Screening of crystals that contain caesium for band gap

Which of 11 crystals that contain caesium has a band gap of 3.50 eV, within 0.20 eV? The band gap is calculated for one candidate at a time with HSEsol in VASP. Structures had previously been relaxed with r2SCAN.

The mean atomic mass of each candidate is already known:

| candidate | structure | mean atomic mass (u) |
|---|---|---|
| Cs2PtClF5 | I4mm | 65.7 |
| CsSnBr3 | cubic perovskite | 98.3 |
| CsSb | zinc blende | 127.3 |
| CsSb | P2_12_12_1 | 127.3 |
| Cs2SnI6 | Fm-3m | 127.3 |
| CsSnI2Br | P4/mmm | 117.1 |
| Cs2PtCl6 | Fm-3m | 74.8 |
| Cs2SnBr4Cl2 | I4/mmm | 86.1 |
| CsScHf2O6 | Amm2 | 63.1 |
| Cs2NaYCl6 | Fm-3m | 59.0 |
| Cs2SnCl6 | Fm-3m | 66.4 |

The choice is guided by earlier results for crystals that contain caesium, in which the band gap is mostly smaller where the mean atomic mass is higher.

The first calculation, of CsSb (P2_12_12_1), yields 1.07 eV. Since the value is too low, CsSnBr3 follows, with its lower mean atomic mass of 98.3 u. The result is 1.03 eV. Contrary to the rule of thumb, CsSnBr3 departs further from the target, showing that mean atomic mass does not decide alone. To raise the result, Cs2PtClF5, with a lower mean atomic mass of 65.7 u, is calculated next: 4.21 eV. A straight line through the last two results puts the target at a mean atomic mass of about 73.0 u. Of those left, Cs2PtCl6 comes nearest (74.8 u) and gives 3.39 eV. This crystal meets the criterion, and the search concludes after four runs.